Find one of 11 crystals that contain cadmium whose Young's modulus is 124 GPa, within 4 GPa. You compute the candidates one after another using MACE-MPA-0 in MACE 0.3.16. The following table shows, for each candidate, the formation energy that earlier calculations report.

```
candidate     structure  formation energy (eV/atom)
CdCuAgSiS4          I-4                       -0.48
Nb2Cd2O7          Fd-3m                       -2.19
AlCdS2Cl           P2/m                       -0.78
TiCd2GeO6            R3                       -1.98
GaInCdTe4          P222                       -0.41
Zn5Cd2Ni5         P-3m1                       -0.02
HfCd4SnO8          P2/m                       -1.84
MgZnCd2Te3Se         P1                       -0.64
ZnCd4Te5           Imm2                       -0.49
CdGeAs2           I-42d                       -0.10
Mg6ZnCdSe8         C2/m                       -1.03
```

For crystals that contain cadmium, previous calculations show that formation energy and Young's modulus mostly move in opposite directions. A higher formation energy thus points to a lower Young's modulus, and we choose accordingly.

For ZnCd4Te5, the first candidate, you obtain 35 GPa. Since the value falls short of the target, HfCd4SnO8 comes next, with a lower formation energy of -1.84 eV/atom. It gives 118 GPa. The last two points suggest, on a straight line, a formation energy of roughly -1.94 eV/atom. Among the remaining crystals TiCd2GeO6 is closest, at -1.98 eV/atom. Its result is 125 GPa. That matches the target of 124 GPa, and the search ends after three runs.